We look for a formation energy of -2.739 eV/atom, to within 0.100 eV/atom, among 16 crystals that contain vanadium, calculating the candidates one by one with PBEsol in the unnamed code. Earlier calculations provide the mean nearest-neighbour distance of every candidate. We collect them in the following table.

```
candidate             mean nearest-neighbour distance (Å)
Ti3VCN3 (P4mm)                                      2.061
Hf2Ti3VN6 (Cm)                                      2.085
Ta3VO10 (P1)                                        1.838
Nb2V2CN3 (P3m1)                                     2.110
ZrTi2VSi8 (Amm2)                                    2.489
Hf2VWO8 (Cmmm)                                      1.976
VRh3 (Cu3Au type)                                   2.655
BiVO4 (Cmmm)                                        1.939
VAu (P4/nmm)                                        2.639
NbVCN (R3m)                                         2.098
VMnB2 (Amm2)                                        1.975
ZrHfTa2Nb2V2C8 (R3m)                                2.189
V8Cr (I4/mmm)                                       2.525
Ta2V2C3N (Fmm2)                                     2.139
V5Sn (Cmmm)                                         2.526
V5Mo3 (P4/mmm)                                      2.609
```

To choose the next candidate, we rely on a trend seen in earlier results for crystals that contain vanadium: a larger mean nearest-neighbour distance mostly comes with a higher formation energy. Our first choice is Hf2Ti3VN6. Its formation energy is -1.757 eV/atom. The result is above the target, so we pick a crystal with a smaller mean nearest-neighbour distance. Ta3VO10, at 1.838 Å, gives -2.721 eV/atom. The value agrees with the target within the tolerance, and the search is complete after two runs.